Here the search runs over 13 crystals that contain oxygen: the aim is a density of 8.224 g/cm³, within 0.200 g/cm³, and each candidate is calculated on its own with LDA in VASP. What we do know beforehand is the mean atomic mass of every candidate, as follows.

| candidate | structure | mean atomic mass (u) |
|---|---|---|
| YBiTeO2 | I4mm | 91.50 |
| NbIn2SbO8 | P2 | 47.69 |
| PbO | P4/nmm | 111.60 |
| Sr2HfPbO6 | Amm2 | 65.69 |
| SrHfTiPbO6 | I-4 | 61.72 |
| Ba2CaTeO6 | I4/m | 53.83 |
| Mg7ZnO8 | Cmmm | 22.72 |
| YCuS2O8 | Amm2 | 28.71 |
| CrWO6 | P6/mmm | 41.48 |
| Cs2Zn3N2O | P6/mmm | 63.25 |
| Sc2O3 | C2/m | 27.58 |
| TaIr2WO8 | Cmm2 | 73.10 |
| BaSrTiSnO6 | Pmmm | 48.75 |

Among crystals that contain oxygen, a higher mean atomic mass has usually gone hand in hand with a higher density. That pattern steers the search.

We start with CrWO6, which gives 5.045 g/cm³.

The result falls short, pointing to a crystal with a higher mean atomic mass. We take TaIr2WO8, at 73.10 u, and obtain 11.041 g/cm³.

From the last two results, the linear estimate is a mean atomic mass of about 58.24 u. SrHfTiPbO6 comes nearest among those not yet tried, with 61.72 u, and gives 8.256 g/cm³.

This crystal is the one the search set out to find.